Here I determine the strain along [11-20] under uniaxial stress at which CaMg2Sb2 (P-3m1) reaches a minimum direct gap of 1.24 eV, within 0.01 eV, by calculation with LDA in Elk. Before these calculations, I relaxed the crystal structures with PBE. Only the following settings can be computed: -1, -0.5, 0, +0.5 and +1 %.

At 0 % I obtain 1.31 eV. The value is above the target. To learn which direction lowers it, I run a second point at −1 % and get 1.38 eV.

From the last two points, a straight line gives roughly +1.00 %. The closest setting I can use is +1 %, and it gives 1.24 eV. With this I have met the target of 1.24 eV after three runs.